Tuning the density of states near the Fermi level of Ti2Co2NiSi4 (P3m1) through the biaxial strain in the (11-20) plane

To find the biaxial strain in the (11-20) plane at which Ti2Co2NiSi4 (P3m1) attains a density of states near the Fermi level of 0.525 states/eV per atom, within 0.005 states/eV per atom, we performed a series of PBEsol calculations with VASP. Since runs are possible only at -1.5, -0.75, 0, +0.75 and +1.5 %, the answer is restricted to these values.

The first calculation, at -0.75 %, gives 0.562 states/eV per atom. This value is too high, and since a single run does not show in which direction to proceed, a second calculation was performed at +0.75 %, giving 0.511 states/eV per atom. From a linear estimate through the previous two runs, the target should lie at about +0.34 %. The closest setting that can be used is 0 %, and it gives 0.528 states/eV per atom. The result is thus within the tolerance, and the search concluded after three runs in total.